Screening crystals of four elements for a chosen formation energy

Here is a search problem. Which of these 11 crystals of four elements has a formation energy of −1.41 eV/atom to within 0.09 eV/atom? We answer it with the unnamed plane-wave code at the PBEsol level, one candidate after another. We start from the mean nearest-neighbour distance of the candidates, which earlier calculations provide:

\begin{tabular}{lr}
\hline
candidate & mean nearest-neighbour distance (Å) \\
\hline
GeSnSb2Te5 (Cm) & 2.904 \\
Ba3In2Te3O3 (Imm2) & 2.513 \\
Al2Ga2InP5 (Imm2) & 2.383 \\
Ti2CoNiSi2 (Amm2) & 2.389 \\
Sr2FeRuO6 (P4/mmm) & 2.062 \\
CoRuSiGe (P2\_1) & 2.343 \\
LaGdCuO4 (Cmmm) & 2.144 \\
MgZnSeS (Cc) & 2.389 \\
Sr2MnTeO6 (I4/m) & 2.095 \\
LaY2ScO6 (P3m1) & 2.241 \\
ZrSiN2O (Cc) & 1.730 \\
\hline
\end{tabular}

This trend holds for crystals of four elements in earlier results: a larger mean nearest-neighbour distance mostly comes with a higher formation energy. It helps us decide which candidate to try.

The first candidate is ZrSiN2O. Its formation energy comes out as −1.85 eV/atom. This is too low, so a crystal with a larger mean nearest-neighbour distance is chosen next: Sr2FeRuO6, with a mean nearest-neighbour distance of 2.062 Å. It gives −1.99 eV/atom. The value for Sr2FeRuO6 went the wrong way. This shows that the mean nearest-neighbour distance is only a rough guide. Being below the target, the result points to a larger mean nearest-neighbour distance. For LaY2ScO6 (mean nearest-neighbour distance 2.241 Å), the calculation gave −3.48 eV/atom. Contrary to what we expected, LaY2ScO6 is further from the target. Clearly, more than the mean nearest-neighbour distance matters. Since the result is too low, GeSnSb2Te5 comes next. Its mean nearest-neighbour distance of 2.904 Å is larger. The calculation gives −0.10 eV/atom. The last two results define a straight line that meets the target at a mean nearest-neighbour distance of around 2.647 Å. The nearest remaining crystal is Ba3In2Te3O3 (2.513 Å), which gives −1.42 eV/atom. So this crystal is the one we were looking for.